## Searching crystals of space group I-4m2 for a target minimum optical phonon frequency

Which of these 12 crystals of space group I-4m2 has a minimum optical phonon frequency of 29.75 cm⁻¹, to within 3.00 cm⁻¹? We find out by calculating candidates one after another with r2SCAN in VASP. For each candidate, the volume per atom from earlier calculations is listed below.

| candidate | volume per atom (Å³) |
|---|---|
| AlIn4As5 | 27.3 |
| Mg3Be2Se4S | 21.6 |
| In3Sb2P | 31.8 |
| Si2Ge3Sn | 23.6 |
| Lu2H2C | 19.8 |
| Si5Ge | 20.5 |
| GaIn2Sb3 | 33.1 |
| Ga3Sb2P | 25.8 |
| Hg3Te2Se | 33.6 |
| Al3Sb2P | 26.2 |
| Cd5Te3Se2 | 32.6 |
| Be2Cd3Se4S | 23.0 |

Earlier results for crystals of space group I-4m2 show that a larger volume per atom mostly goes with a lower minimum optical phonon frequency. We use that to guide the choice. For the first candidate, Ga3Sb2P, the minimum optical phonon frequency is 54.54 cm⁻¹. Above target, so on to In3Sb2P, where the volume per atom is larger (31.8 Å³). It gives 39.88 cm⁻¹. That is too high, so we move to a crystal with a larger volume per atom: Hg3Te2Se, at 33.6 Å³. It gives 15.52 cm⁻¹. The straight line through the two most recent results hits the target at about 32.5 Å³ in volume per atom. Nearest remaining is Cd5Te3Se2, at 32.6 Å³, giving 29.05 cm⁻¹. This is the crystal we were looking for, so the search stops after four runs.